Question: which of the 15 crystals that contain zinc has a band gap of 4.19 eV, within 0.20 eV? The band gap is calculated with r2SCAN+D3(BJ) in VASP, one candidate at a time. Structural relaxation was done separately, with PBEsol. The mean atomic mass of each candidate is already known:

\begin{tabular}{lr}
\hline
candidate & mean atomic mass (u) \\
\hline
NaZnHBr2 (Pmmm) & 49.84 \\
ZnTe (P6\_3mc) & 96.49 \\
CaZn2AsP (P2/m) & 55.35 \\
Na4Li2ZnGa2 (Cm) & 34.52 \\
MgZnO2 (R-3m) & 30.42 \\
Mg3ZnO4 (R-3m) & 25.29 \\
ZnHg5BiAsP2 (Amm2) & 141.42 \\
Li4MgZnSiGeO8 (Pm) & 21.63 \\
MgZn3S4 (P3m1) & 43.59 \\
MgZn3Te4 (P-43m) & 91.36 \\
ZnSn5O6 (P-3m1) & 62.91 \\
ZnGeAsP (P-4) & 60.98 \\
Mg2ZnCdO4 (Amm2) & 36.30 \\
Zn3CdO4 (P3m1) & 46.57 \\
ZnCdHg2Te4 (Pmm2) & 136.17 \\
\hline
\end{tabular}

The choice is guided by earlier results for crystals that contain zinc, in which those with a higher mean atomic mass mostly have a smaller band gap.

1. First, Li4MgZnSiGeO8. Result: 4.48 eV.
2. Too high. Next candidate, higher in mean atomic mass: MgZnO2 (30.42 u), with 3.34 eV.
3. Linear estimate from the last two results: mean atomic mass about 23.87 u. Closest remaining candidate: Mg3ZnO4, at 25.29 u. Result: 4.06 eV.

This meets the target of 4.19 eV, so the search ends with this crystal.